The question is at which biaxial strain in the (001) plane the in-plane stress of PbTiO3 (P4mm) reaches -1.74 GPa, within 0.30 GPa. Calculations with PBE in Quantum ESPRESSO answer it. Only the settings -2, -1, +1 and +2 % are available for runs.

Run one is at -2 %. It gives -3.51 GPa. The value so far is too low. It is known that more stretching needs more tensile stress. The next setting is chosen on the side this points to. That setting is +1 %. It gives 1.53 GPa. Drawing a straight line through the last two results gives about -0.9 %. The closest setting available is -1 %. It yields -1.69 GPa. This value counts as a match for the target of -1.74 GPa. The search ends here.